### Biaxial strain in the (010) plane required for a target volume per atom in LuScTaNbO8 (P2)

For LuScTaNbO8 (P2), the biaxial strain in the (010) plane that gives a volume per atom of 12.32 Å³ within 0.03 Å³ is determined with PBEsol, using VASP 6.6.1. No settings other than 0, +1.5, +3 and +4.5 % can be used for runs.

The initial calculation is performed at 0 % and yields 11.94 Å³. The value obtained so far is too low. Since stretching a crystal usually gives it more volume, +1.5 % was run next, and 12.12 Å³ was obtained.

A linear estimate from the last two runs places the target at about +3.2 %. The run is made at +3 %, the nearest available setting, and gives 12.32 Å³. This is within the tolerance, and the search ends after three runs.